Which of 9 crystals of space group Imm2 has a maximum zone-centre phonon frequency without LO shift of 573 cm⁻¹, within 20 cm⁻¹? We calculate the maximum zone-centre phonon frequency without LO shift for one candidate at a time with r2SCAN in the unnamed plane-wave code.

Below is the bulk modulus for each candidate. These values come from earlier calculations.

```
candidate,bulk modulus (GPa)
Al3AsP2,85.49
LaYAl2O6,203.54
LuYAl2O6,208.65
Sr2Ca2Sb2O,43.64
TaNbP2,203.90
TaNbN2,343.89
VMoN2,364.75
Al3As2P,80.58
ZnHg2Te3,42.83
```

The search relies on a rule for crystals of space group Imm2. From earlier results, those with a higher bulk modulus mostly show a higher maximum zone-centre phonon frequency without LO shift.

1. Candidate 1 is Al3As2P, with a result of 422 cm⁻¹.
2. Below the target, so we move to a higher bulk modulus. LaYAl2O6 has 203.54 GPa and gives 763 cm⁻¹.
3. This is too high. So a crystal with a lower bulk modulus is next: Al3AsP2, with 85.49 GPa. It gives 436 cm⁻¹.

The search ends without a match. Based on the results so far and the search rule, the wanted crystal should have a bulk modulus between 85.49 GPa and 203.54 GPa. No untried candidate has a bulk modulus in that range. The closest result was for Al3AsP2, with 436 cm⁻¹.